For Ca3H2I4 (I4/mmm), the aim is a volume per atom of 33.23 Å³, within 0.40 Å³, and the quantity to be varied is the pressure. The calculations were carried out at the r2SCAN+rVV10 level in VASP 6.6.1. Calculations are, however, available only at 0, 1.5, 3 and 6 GPa, so the answer must be drawn from these settings alone.

A first calculation at 0 GPa produces 38.14 Å³. Because pressure lowers the volume per atom, a value that is too high indicates which side of the range to explore. The next run, at 3 GPa, yields 33.14 Å³. The result lies within the tolerance, so no further runs are needed. Interpolation indicates that exactly 33.23 Å³ lies at about 2.95 GPa.